**Which of the crystals that contain arsenic has the mean nearest-neighbour distance we are after?**

Which of 12 crystals that contain arsenic has a mean nearest-neighbour distance of 2.732 Å, within 0.030 Å? To find out, we calculate the mean nearest-neighbour distance with r2SCAN in VASP, one candidate at a time. Here is the known mean atomic mass for each candidate:

| candidate | structure | mean atomic mass (u) |
|---|---|---|
| AlB2As3 | P3m1 | 45.6 |
| Ga2In2SbAs3 | Cm | 89.5 |
| Rb5Cd2As3 | I4/mmm | 87.7 |
| Nb2AsP | Pc | 72.9 |
| Ga2InAsP2 | Cm | 65.2 |
| Ga5SbAsP3 | R3m | 63.8 |
| Ga2In3Sb4As | R3m | 104.6 |
| Al2Ga5InAs8 | Cm | 69.8 |
| Al4Sb3As | Amm2 | 68.5 |
| Mg2HgAs2 | P3m1 | 79.8 |
| B2AsP | Pm | 31.9 |
| Cd2AsI | P-6m2 | 106.7 |

For crystals that contain arsenic, earlier results show that mean atomic mass and mean nearest-neighbour distance tend to rise together: a higher mean atomic mass mostly means a larger mean nearest-neighbour distance. We use this to pick the next candidate. The first candidate is Rb5Cd2As3, with a mean nearest-neighbour distance of 3.278 Å. The result is above the target, so we turn to a crystal with a lower mean atomic mass, namely AlB2As3 (45.6 u), which gives 2.132 Å. A linear estimate from the last two results points to a mean atomic mass near 67.6 u. Of those still untested, Al4Sb3As is closest at 68.5 u, and it comes out at 2.577 Å. On a straight line through the last two results, the target falls at a mean atomic mass of about 76.5 u. So we try Mg2HgAs2, the closest one left at 79.8 u, and get 2.724 Å. That settles it: this crystal is the one we were after.